# Strain along [001] under uniaxial stress required for a target volume per atom in InSb (Pmna)

The question is which strain along [001] under uniaxial stress brings the volume per atom of InSb (Pmna) to 27.5 Å³, with a tolerance of 0.1 Å³. It is answered with HSE06 calculations in the unnamed plane-wave code. The available settings are limited to -3, -1.5, 0, +1.5 and +3 %.

The initial run is at 0 %. It gives 28.0 Å³. The next run uses −1.5 % and gives 27.9 Å³. It was chosen because the value so far is too high and stretching a crystal usually gives it more volume.

The previous step did not go far enough, so −3 % is tried next, with the result 27.6 Å³. This meets the target within the tolerance. The search ends after three runs.

All runs are summarised below in order of execution.

| strain (%) | volume per atom (Å³) |
|---|---|
| 0 | 28.0 |
| −1.5 | 27.9 |
| −3 | 27.6 |